The aim here is to find which of 8 crystals of space group P-6m2 that contain antimony has a maximum atomic spin moment of 2.015 μB within 0.070 μB, calculating the maximum atomic spin moment with PBEsol in VASP for one candidate at a time. For each candidate, the mean nearest-neighbour distance is already known from previous calculations and is shown below.

| candidate | mean nearest-neighbour distance (Å) |
|---|---|
| Eu2CuAgSb2 | 2.8646 |
| Fe2SbSe | 2.4239 |
| LiMn6In3Sb3 | 2.6442 |
| LiIn3Fe6Sb3 | 2.6361 |
| V2SbTe | 2.7199 |
| Fe4Sb2TeSe | 2.4873 |
| Cr2SbTe | 2.7150 |
| Fe2SbTe | 2.5325 |

Since earlier results for crystals of space group P-6m2 that contain antimony mostly pair a larger mean nearest-neighbour distance with a larger maximum atomic spin moment, candidates were chosen with this in mind.

For Fe2SbTe, the first candidate, the calculated maximum atomic spin moment is 1.226 μB. The value is too low, which points to a crystal with a larger mean nearest-neighbour distance, and LiIn3Fe6Sb3, whose mean nearest-neighbour distance is 2.6361 Å, yields 1.983 μB. The value is close enough to 2.015 μB to identify this crystal as the one sought, after two runs.